For Ti2CN (R-3m), the aim is a lattice parameter c of 15.08 Å, within 0.01 Å, and the share of Ti replaced by Zr needed for it is sought through calculations with PBE in VASP. Runs could be performed at 0, 7.14, 12.5 and 25 % and at no other settings.

Starting at 25 %, the value obtained is 15.20 Å. With the first run placed at the extreme end of the range and its result too high, the search could only move in one direction. 7.14 % was therefore tried next, giving 15.01 Å.

By a linear estimate from the last two runs, the target lies at about 13.7 %. At 12.5 %, the nearest setting available, the value is 15.08 Å. That result is within the tolerance, and no further runs were needed.